Question: which of 12 crystals of space group P-3m1 has a maximum zone-centre phonon frequency without LO shift of 158.1 cm⁻¹, within 10.0 cm⁻¹? We calculate the maximum zone-centre phonon frequency without LO shift with PET-OMAD-S in UPET, one candidate at a time.

For each candidate we already have the mean atomic mass:

```
candidate   mean atomic mass (u)
Na2LiF3                     18.3
Sn3Te2Se                   115.1
In6Sb5P                    110.7
Lu2MgC2                     79.7
Cs2InCuCl6                  65.7
Cs2GaCuCl6                  61.2
MgTl2C2                     91.4
Al2Cu                       39.2
AgPtBi2                    180.2
Ga3Ni2                      65.3
Cs2AlCuCl6                  56.9
HfW2N3                      98.0
```

Among crystals of space group P-3m1, a higher mean atomic mass has mostly gone with a lower maximum zone-centre phonon frequency without LO shift in earlier results, so the search uses that.

Starting with Ga3Ni2, we get a maximum zone-centre phonon frequency without LO shift of 268.6 cm⁻¹. Above target. Next is HfW2N3, with a higher mean atomic mass of 98.0 u. Result: 627.5 cm⁻¹. That is further off, although the mean atomic mass of HfW2N3 pointed the other way. So the mean atomic mass is only a guide. The search continues. Since that is too high, we pick a crystal with a higher mean atomic mass, namely AgPtBi2 at 180.2 u. It gives 162.4 cm⁻¹. So this is the crystal we were looking for.